Selecting among crystals that contain lutetium by band gap

The runs below search 11 crystals that contain lutetium for one with a band gap of 1.7 eV, within 0.2 eV. Candidates are taken in turn, and each is calculated with r2SCAN+rVV10 in VASP. Structural relaxation was done in a separate, earlier step with r2SCAN, and the values here were computed on the resulting structures.

For every candidate, the mean atomic mass is known in advance and is listed in the following table.

| candidate | mean atomic mass (u) |
|---|---|
| La2LuAlO6 (C2/m) | 58 |
| LaLuO3 (C2/m) | 72 |
| Lu3Y3Ta2O14 (C2) | 63 |
| LuAgSe2 (P2_12_12_1) | 110 |
| LuGa3Te4 (I422) | 112 |
| LuAlO3 (P6_3/mmc) | 50 |
| CsLuBr2Cl2 (R3m) | 90 |
| Lu3ZrTe4 (Pm-3m) | 141 |
| Lu3ZrS4 (Pm-3m) | 93 |
| LuGaIn2O6 (P-6m2) | 57 |
| Cs2LiLuCl6 (R-3m) | 66 |

Among crystals that contain lutetium, earlier results indicate that a higher mean atomic mass mostly goes with a smaller band gap, so the search was steered by the mean atomic mass of each candidate.

Calculating LuGaIn2O6 first yields a band gap of 2.1 eV. The result is too high. A crystal with a higher mean atomic mass is chosen next, namely Lu3Y3Ta2O14, with 63 u, and the calculation gives 3.9 eV. Contrary to the rule of thumb, Lu3Y3Ta2O14 took the value further from the target. The mean atomic mass evidently does not decide the outcome by itself, and the search goes on. Since the value lies above the target, the search moves to a higher mean atomic mass and takes CsLuBr2Cl2 (90 u), which yields 4.7 eV. With CsLuBr2Cl2, the result moved the wrong way despite the rule of thumb, so other factors besides the mean atomic mass play a part. The search is continued. To bring the value down, the search turns to LuGa3Te4, which has a higher mean atomic mass of 112 u. Its result is 0.0 eV. Drawing a straight line through the two most recent results places the target near a mean atomic mass of 104 u. The nearest remaining candidate is LuAgSe2 (110 u), which yields 1.6 eV. This crystal is the one that was looked for, and the search stopped here.